LDA calculations in CP2K, one candidate at a time, seek a minimum direct gap of 0.69 eV (within 0.07 eV) among 10 crystals of three elements. The crystal structures were relaxed beforehand with r2SCAN. The table gives the mean atomic mass, already known, for every candidate.

| candidate | structure | mean atomic mass (u) |
|---|---|---|
| Zn3Te2Se | P3m1 | 88 |
| Mg2Sb2O7 | C2/m | 37 |
| Al3Ga2P5 | R3m | 38 |
| TiSi4C5 | R3m | 22 |
| Si7SnC8 | R3m | 26 |
| Ga7As5P2 | R3m | 66 |
| Al2Ga3As5 | I-4m2 | 64 |
| GaIn5P6 | P3m1 | 69 |
| ZnSiP2 | I-42d | 39 |
| MgZn4O5 | I-4m2 | 37 |

Among crystals of three elements, those with a higher mean atomic mass have mostly had a smaller minimum direct gap in earlier results, and the choice of candidates follows this. For Ga7As5P2, the first candidate, the minimum direct gap is 0.52 eV. This is too low, so a crystal with a lower mean atomic mass comes next: ZnSiP2, with 39 u. It gives 1.23 eV. A linear estimate from the last two results places the target near a mean atomic mass of 60 u. The closest remaining candidate is Al2Ga3As5, at 64 u, giving 0.82 eV. Search ended without a match after three runs. From the results and the search rule, the wanted crystal should have a mean atomic mass between 64 u and 66 u, but no untried candidate falls in that range. Closest result: Al2Ga3As5, at 0.82 eV.